### HfPtSe3S (single layer): choosing the biaxial strain in its plane to obtain a given film height

To find the biaxial strain in its plane that brings the film height of HfPtSe3S (single layer) to 3.25 Å within 0.01 Å, a series of MACE-MPA-0+D3(BJ) calculations was run in MACE. Calculations are, however, available only at 0, +1, +2 and +3 %, so the answer must be drawn from these settings alone.

The calculation at 0 % returns 3.32 Å. +2 % is taken next, because the first run, made at the outermost setting, returned a value that was too high and so left only one direction open. The value at +2 % is 3.25 Å. As this is within the tolerance of the target, the search is complete, having required two runs in all.